For Zn2TeSe (P-4m2), the aim is to find the pressure at which the maximum zone-centre phonon frequency without LO shift becomes 223.7 cm⁻¹, within 2.0 cm⁻¹. This was done with PBEsol, using VASP. Keep in mind that we can run it at 0, 2, 4 and 6 GPa, and at no other setting.

Starting at 2 GPa, the result was 210.3 cm⁻¹. This is below the target, but a single run doesn't show which way to move. A second run at 6 GPa gave 235.8 cm⁻¹. A straight line through the last two runs reaches the target at about 4.1 GPa. The nearest setting available is 4 GPa, which gave 223.8 cm⁻¹. That meets the target within the tolerance, so there was no need to go further. In all, the search used three runs.